## Search among crystals of space group R-3m for a target formation energy

The aim is to find, among 13 crystals of space group R-3m, one with a formation energy of −1.80 eV/atom, within 0.10 eV/atom. Candidates are calculated one at a time with PBEsol in Quantum ESPRESSO.

From earlier calculations, the mean nearest-neighbour distance is known for every candidate:

```
candidate,mean nearest-neighbour distance (Å)
GaAg,2.79
Ti5C2N3,2.11
Al2CdSO3,2.06
MgCdSe2,2.76
PdRh,2.67
Mg3ZnSi2O8,1.78
Ba3Ta2O8,2.03
Bi4TeSe3,3.05
CoNi,2.44
Ru5Si4Ge,2.50
Zr2Hf2VN5,2.20
WMoN2,2.15
NbMo,2.71
```

Earlier results for crystals of space group R-3m show that those with a larger mean nearest-neighbour distance mostly have a higher formation energy, and this guides the choice.

The first candidate is GaAg, with a formation energy of −0.03 eV/atom. Too high. Next comes Zr2Hf2VN5, whose mean nearest-neighbour distance is smaller at 2.20 Å, and it gives −1.78 eV/atom. The search is complete, since this crystal's result is within the tolerance.